Mean nearest-neighbour distance of TiSi (Pnma) as a function of strain along [010] under uniaxial stress

Task: find the strain along [010] under uniaxial stress that brings the mean nearest-neighbour distance of TiSi (Pnma) to 2.4716 Å (tolerance 0.0006 Å). Method: r2SCAN, program: the unnamed code. Admissible settings: -1, -0.5, 0, +0.5 and +1 %. No intermediate values can be computed.

The first run, at 0 %, gives 2.4760 Å.

The last result is too high, and stretching a crystal usually moves its atoms apart. Accordingly, -1 % is tried next. It yields 2.4704 Å.

The target lies between the results at -1 % and 0 %, so the next run is at -0.5 %, between the two. It gives 2.4732 Å.

Between -1 % and -0.5 % there is no further setting, and the target 2.4716 Å falls between their results. Neither is within the tolerance. The best available setting is -1 %, which gives 2.4704 Å. Interpolating linearly gives an estimate of about -0.79 %.